### Adjusting the biaxial strain in the (0001) plane to reach a set volume per atom in HfMoN2 (P-6m2)

The biaxial strain in the (0001) plane at which the volume per atom of HfMoN2 (P-6m2) attains 10.606 Å³, within 0.010 Å³, was located by means of PET-OMAD-S calculations in UPET. Runs are available at -0.75, 0, +0.75 and +1.5 % and at no other settings.

An initial calculation at -0.75 % returned 10.441 Å³. The next setting, 0 %, was selected on physical grounds: the value so far was too low, and stretching a crystal usually gives it more volume. This run gave 10.525 Å³. From a linear estimate through the last two runs, the target should be reached at roughly +0.72 %. At +0.75 %, the closest accessible setting, the value was 10.610 Å³. With this value inside the tolerance, the search was concluded.